**A target minimum direct gap among crystals that contain thallium**

The task is to find which of 12 crystals that contain thallium has a minimum direct gap of 2.40 eV, within 0.20 eV. The minimum direct gap is calculated for one candidate at a time with HSE06@PBE in GPAW 26.7.0. These calculations start from structures relaxed with another method, PBE.

The mean atomic mass of each candidate is already known and is listed below.

```
candidate           mean atomic mass (u)
Tl6BiSbO6 (Cm)                    118.07
ZnTl2Cl4 (P2_1)                    87.99
TlCl (rock salt)                  119.91
Cs2TlSbBr6 (Fm-3m)                107.14
Tl3ICl2 (P-6m2)                   135.16
Tl2SnCl6 (Fm-3m)                   82.24
GaTlTeSe (C2)                     120.17
TlAgSe (Pnma)                     130.41
TlF (zinc blende)                 111.69
TlAu3O2 (P-3m1)                   137.88
GaTlF4 (I-4m2)                     58.35
Tl6SbPO6 (Cm)                     105.36
```

Earlier results for crystals that contain thallium show that those with a higher mean atomic mass mostly have a smaller minimum direct gap. The search uses this to choose the next candidate.

First calculated is TlF. Its minimum direct gap comes out as 4.26 eV.

To lower the result, the search moves to a higher mean atomic mass, choosing TlAu3O2 (137.88 u). Its result is 1.89 eV.

The linear estimate from the last two results is a mean atomic mass of about 132.24 u. The closest remaining candidate is TlAgSe, with 130.41 u. It gives 1.18 eV.

Against expectation, TlAgSe moves the result away from the target. Since mean atomic mass does not account for everything, the search proceeds. Since the value is below the target, a crystal with a lower mean atomic mass is chosen next. This is Tl6BiSbO6, at 118.07 u, and it gives 2.26 eV.

This crystal is the one that was looked for, and the search ends after four runs.